Which strain along [100] under uniaxial stress brings the density of AlB2PN2 (I-4m2) to 3.272 g/cm³, give or take 0.006 g/cm³? Runs with PBEsol in VASP settle it. The available runs cover -3.6, -2.4, -1.2 and 0 % and nothing in between.

A first run at 0 % returns 3.201 g/cm³.

It is known that stretching a crystal usually lowers its density. With the current value too low, the search moves to -2.4 % and obtains 3.255 g/cm³.

The last two results, joined by a straight line, suggest about -3.2 %. At -3.6 %, the nearest setting on offer, the value is 3.283 g/cm³.

None of the settings works. The target of 3.272 g/cm³ lies between the values from -3.6 % and -2.4 %, adjacent settings that both fall outside the tolerance. Of these, -3.6 % is closer, with 3.283 g/cm³. Interpolating linearly, the target corresponds to about -3.1 %.